Using the unnamed code with PBEsol, we look for the share of N replaced by C at which the lattice parameter a of Ge3N4 (I-43d) comes to 6.8598 Å, to within 0.0020 Å. Runs are possible only at 0, 3.12, 6.25 and 12.5 %.

The search begins at 0 %, with a result of 6.8122 Å. A first run at the outermost setting fell short, giving a value that was too low. Settings on the opposite side are all that remain. At 6.25 %, the result is 6.8362 Å.

From the last two results, a straight line suggests roughly 12.4 %. The nearest choice is 12.5 %, which gives 6.8609 Å. The target of 6.8598 Å is met within the tolerance, and the search is complete after three runs.

Each run named in the text is listed here, earliest first.

```
share replaced (%)   a (Å)
0                   6.8122
6.25                6.8362
12.5                6.8609
```